# Searching crystals that contain germanium for a target estimated Vickers hardness

We search among 8 crystals that contain germanium for one with an estimated Vickers hardness of 2.7 GPa within 0.2 GPa, computing one candidate at a time with GFN1-xTB in tblite.

Before the search starts, we list the bulk modulus of each candidate from earlier calculations.

| candidate | bulk modulus (GPa) |
|---|---|
| Si3Ge5Sn4 (Cm) | 68 |
| Si8Ge3Sn (Cm) | 78 |
| Si8GeC (Imm2) | 101 |
| Si3Ge6Sn5 (R3m) | 63 |
| Si3GeSnC5 (C222_1) | 190 |
| SiGe7 (Amm2) | 66 |
| Si2Ge3Sn (C222_1) | 75 |
| Si2Ge2Sn (R3m) | 68 |

Earlier results indicate that, among crystals that contain germanium, the estimated Vickers hardness is mostly higher when the bulk modulus is higher. We let this guide the search. We begin with Si3GeSnC5 and find 17.4 GPa. Too high. Next comes Si3Ge6Sn5, with a lower bulk modulus of 63 GPa. We obtain 2.8 GPa. With its value inside the tolerance around the target of 2.7 GPa, this crystal completes the search after two runs.